# Matching a target formation energy within crystals of four elements

Among 13 crystals of four elements, one with a formation energy of -0.4133 eV/atom is sought. The tolerance is 0.0800 eV/atom. Calculations use PBE in VASP 6.6.1 and cover one candidate per run. The mean atomic mass is available for all candidates. The table shows it.

```
candidate            mean atomic mass (u)
ZrSiGe2O8 (P3)                       32.7
Co2NiAuAs2 (P-62m)                   87.2
CaLu2Ga8Co3 (Immm)                   80.3
Y4Fe3Rh6Si5 (R-3m)                   71.2
Mn3In2Co6Sb (P-3m1)                  72.5
NbAg2BiO6 (R-3)                      61.4
TiV2Co20Si6 (Fm-3m)                  51.6
BaLuAl4Ge4 (P2/m)                    71.1
ScAlInN3 (C2/c)                      38.1
LuTlTeSe (R3m)                      146.5
Mg3ZnGe4O12 (C2)                     31.0
HfCo2WO8 (Amm2)                      50.7
Hf3MoC2N2 (P4mm)                     85.4
```

For crystals of four elements, earlier results link the mean atomic mass to the formation energy. A higher mean atomic mass mostly means a higher formation energy. Candidates are chosen accordingly.

The first candidate is Mn3In2Co6Sb. Its formation energy comes out as -0.0188 eV/atom. Too high. The next pick is NbAg2BiO6, whose mean atomic mass is lower, at 61.4 u. It gives -1.1806 eV/atom. By a straight line through the last two points, the target needs a mean atomic mass of about 68.7 u. Of the remaining crystals, BaLuAl4Ge4 is closest with 71.1 u. It yields -0.3387 eV/atom. The condition is fulfilled by this crystal. No further candidates are examined.